# Finding the biaxial strain in the (010) plane that gives TiSiO4 (P2) a target density

This section determines the biaxial strain in the (010) plane for which TiSiO4 (P2) attains a density of 2.277 g/cm³, to within 0.004 g/cm³, using PBE calculations in VASP 6.6.1. It should be kept in mind that the runs are restricted to the settings 0, +1, +2 and +3 %.

Starting at +2 %, the calculation returns 2.258 g/cm³. Stretching a crystal usually lowers its density, as is known from physics. With the current value too low, this fixes the side on which the next setting lies, and +1 % was therefore run. Its result was 2.279 g/cm³. With this result the target of 2.277 g/cm³ is met within the tolerance, and the search ends.